Exercise: which of 12 films that contain hydrogen has an ionisation energy of 6.470 eV, within 0.200 eV? The ionisation energy is calculated with HSE06@PBE in GPAW, one candidate at a time. A separate method, PBEsol, was used to relax the structures first.

Start from band gap, known for each candidate from earlier calculations.

```
candidate        crystal structure                              film  band gap (eV)
AlHO2(010)                    Pnma                             4.3 Å          5.753
Li2HCl(10-10)                 R-3m                             4.8 Å          4.501
NaHO(010)                   P2_1/m                             5.1 Å          4.107
BaPbH2Cl2(100)                   –            9 Å, Pb at the surface          2.913
Sr2MgH5I(10-10)                  –             9 Å, I at the surface          3.017
Na2HF(110)                  P4/mmm                             4.7 Å          4.741
Cs2HF(11-20)                  R-3m                             6.5 Å          3.137
BaTlSiH(11-20)                P3m1                             9.0 Å          0.847
Ca2HN(11-20)                 P-3m1                            10.4 Å          1.732
AgHF2(11-20)                  R-3m                             7.4 Å          3.923
KNa2H3S3(100)                    –            11 Å, K at the surface          3.897
Si3GeH(010)                      –  13 Å, H-capped, H at the surface          1.150
```

Earlier results for films that contain hydrogen show band gap and ionisation energy mostly rising together: a larger band gap, a higher ionisation energy. The next candidate is chosen accordingly. Calculating Cs2HF(11-20) first yields an ionisation energy of 3.860 eV. Since the value is too low, AlHO2(010) follows, its band gap being larger at 5.753 eV. It yields 9.880 eV. The last two results, on a straight line, meet the target at a band gap of about 4.271 eV. Nearest among those left: NaHO(010), 4.107 eV, giving 5.650 eV. By a straight line through the last two points, the target needs a band gap near 4.426 eV. Li2HCl(10-10), with 4.501 eV, is closest among the rest and yields 6.441 eV. This is the crystal sought, found after four runs.